**Fe7CoNi5Pd (P4mm): biaxial strain in the (001) plane required for a target mean nearest-neighbour distance**

Question: at which biaxial strain in the (001) plane does the mean nearest-neighbour distance of Fe7CoNi5Pd (P4mm) reach 2.5320 Å, within 0.0002 Å? Answered by calculations with MACE-MPA-0 in MACE. The calculations can be done at -1.5, -1, -0.5 and 0 % and at no other settings.

Starting at 0 %, the result is 2.5328 Å. With the value too high, -0.5 % is taken next, since stretching a crystal usually moves its atoms apart. Obtained: 2.5326 Å. The step was in the right direction but fell short. At -1 % the result is 2.5320 Å. That meets the target 2.5320 Å within tolerance. Search stopped after three runs.